Which pressure gives InI (Cmcm) the effective hole mass we want?

Here the task is to tune the pressure until the effective hole mass of InI (Cmcm) is 0.126 mₑ, within 0.005 mₑ. The runs are done with GLLB-SC in GPAW. The atomic positions and cell shapes were relaxed with PBEsol first. You can only run the calculation at the following settings: 0, 1, 2, 3 and 4 GPa.

The calculation at 0 GPa comes out at 0.206 mₑ. Our first run sat at the end of the range of settings, and its value came out too high. Only settings on one side remain, so we try 1 GPa next, which gives 0.173 mₑ. From a straight line through the last two points, the target should lie near 2.4 GPa. The closest setting we can use is 2 GPa, and there the result is 0.148 mₑ. The linear estimate from the last two runs is about 2.9 GPa. Of the available settings, 3 GPa is nearest. It gives 0.128 mₑ. That meets the target of 0.126 mₑ within the tolerance, and the search ends.

For reference, the following table collects every run from this section in the order they were done.

```
pressure (GPa)  hole mass (mₑ)
0                        0.206
1                        0.173
2                        0.148
3                        0.128
```